The question is which of 14 crystals that contain zinc has an effective electron mass of 0.17 mₑ, to within 0.01 mₑ. To answer it, we calculate the effective electron mass candidate by candidate, using PBEsol in Quantum ESPRESSO 7.5. Earlier calculations give us the band gap of every candidate, listed here:

```
candidate    structure  band gap (eV)
Mg3ZnSi2O8        R-3m           3.67
ZnGeO3             R-3           2.39
Zn2SiSnN4           Pc           1.31
ZnGeO3             R3c           1.70
LiZnInS2         I-4m2           1.36
Zn2CdS3           P3m1           1.39
MgZn6O7            R3m           0.81
MgZn2O3         I4/mmm           1.54
Mg3Zn4CdO8          Pm           0.87
Zn3Be2SeS4         R3m           2.70
CaZn3O4          Pm-3m           0.73
Mg3ZnGe4O12         C2           2.36
Zn2BeSeS2        I-4m2           2.33
ZnInPS             R3m           0.70
```

Earlier results tell us something useful about crystals that contain zinc: when the band gap is larger, the effective electron mass is mostly larger as well. This guides which candidate we pick. The first candidate is Mg3ZnSi2O8, which gives 0.36 mₑ. The value is above the target. We move to a smaller band gap and pick Zn2SiSnN4, with 1.31 eV, which gives 0.19 mₑ. With a straight line through the last two results, the target should be at a band gap of about 1.03 eV. Nearest to that among the rest is Mg3Zn4CdO8, at 0.87 eV, which gives 0.20 mₑ. The result for Mg3Zn4CdO8 moved away from the target, against the rule of thumb. So the band gap does not decide everything here, and we carry on with the search. To bring the value down, we go to a crystal with a smaller band gap: ZnInPS, at 0.70 eV. This gives 0.11 mₑ. The value is below the target. We move to a larger band gap and pick MgZn6O7, with 0.81 eV, which gives 0.16 mₑ. That is the crystal we wanted. The search ends here.